**Finding a chosen maximum atomic spin moment among crystals of space group R3m that contain antimony**

Goal: among 12 crystals of space group R3m that contain antimony, find one with a maximum atomic spin moment of 1.77 μB (tolerance 0.09 μB). Each candidate is calculated separately in VASP 6.6.1 at the PBEsol level.

The table below gives the density of states near the Fermi level of the candidates as found in earlier calculations.

\begin{tabular}{lr}
\hline
candidate & DOS within 0.2 eV of the Fermi level (states/eV per atom) \\
\hline
Mn2Pt2SnSb & 0.417 \\
Pt2Re2SnSb & 1.089 \\
Mn2CdNiSb2 & 0.542 \\
Mn2NiAgSb2 & 0.327 \\
TiCrCo2Sb2 & 0.558 \\
VCdSb2 & 0.876 \\
Co2Pt2SnSb & 1.535 \\
Mn2CdPdSb2 & 0.517 \\
Fe2Pt2SnSb & 1.294 \\
Mn2NiCuSb2 & 0.393 \\
Cr2Pt2SnSb & 0.978 \\
Mn2CoNiSb2 & 0.358 \\
\hline
\end{tabular}

For crystals of space group R3m that contain antimony, earlier results link a higher density of states near the Fermi level with a smaller maximum atomic spin moment in most cases. Candidates are picked with this in mind. First candidate: TiCrCo2Sb2, with a maximum atomic spin moment of 2.43 μB. To bring the value down, VCdSb2 is chosen (density of states near the Fermi level 0.876 states/eV per atom, higher). Result: 1.77 μB. That matches. Search done after two runs.